Among 9 crystals of three elements, the aim was to find one with a volume per atom of 30.811 Å³, within 1.000 Å³. Each candidate was calculated separately with PBE in the unnamed plane-wave code.

The following table lists the candidates with their mean atomic mass, which did not need to be calculated.

| candidate | mean atomic mass (u) |
|---|---|
| KNa3Ge (Pm-3m) | 36 |
| Al4Ni3Pd (Im-3m) | 49 |
| Mg5CdTe6 (P-3m1) | 83 |
| ScGa3As2 (P6/mmm) | 67 |
| Pd3GeP (Pm-3m) | 85 |
| ZnBe2O3 (P3m1) | 22 |
| TiCdTe3 (cubic perovskite) | 109 |
| Ca2Ru2Bi3 (P6/mmm) | 130 |
| Cu2BrCl (R-3m) | 61 |

Among crystals of three elements, a higher mean atomic mass had mostly come with a larger volume per atom in earlier results, so this trend was followed when picking candidates.

For the first candidate, Ca2Ru2Bi3, the volume per atom was 49.601 Å³. Since the result was above the target, I moved to a lower mean atomic mass and took Pd3GeP (85 u). This gave 19.585 Å³. A linear estimate based on the last two results gave a mean atomic mass of about 102 u. The closest remaining candidate, TiCdTe3 at 109 u, gave 31.374 Å³. Since this was close enough to 30.811 Å³, this crystal was the one looked for and the search ended after three runs.